**Which biaxial strain in the (001) plane brings Ti5TlS8 (C2/m) to the target density of states near the Fermi level?**

At which biaxial strain in the (001) plane does the density of states near the Fermi level of Ti5TlS8 (C2/m) come to 0.603 states/eV per atom, within 0.005 states/eV per atom? We answer this with optB88-vdW calculations in CP2K 2026.2. The geometries come from an earlier relaxation with r2SCAN. The settings we can compute are limited to -2.4, -1.2, 0, +1.2 and +2.4 %.

At 0 %, the first run gives 0.641 states/eV per atom. The result is too high, and with just one run the direction is unclear. We therefore try -2.4 %, which gives 0.592 states/eV per atom. With the target between the values at -2.4 % and 0 %, a run at -1.2 %, which sits between them, is the obvious next step. It gives 0.615 states/eV per atom. The search ends without a match. Results for -2.4 % and -1.2 %, two neighbouring settings, fall on either side of 0.603 states/eV per atom, and neither is close enough. The nearest is -2.4 %, which gave 0.592 states/eV per atom. Interpolating linearly between them gives about -1.8 % for the target.

All of the runs mentioned above are gathered in the following table, in the order they were made.

| strain (%) | DOS within 0.4 eV of the Fermi level (states/eV per atom) |
|---|---|
| 0 | 0.641 |
| -2.4 | 0.592 |
| -1.2 | 0.615 |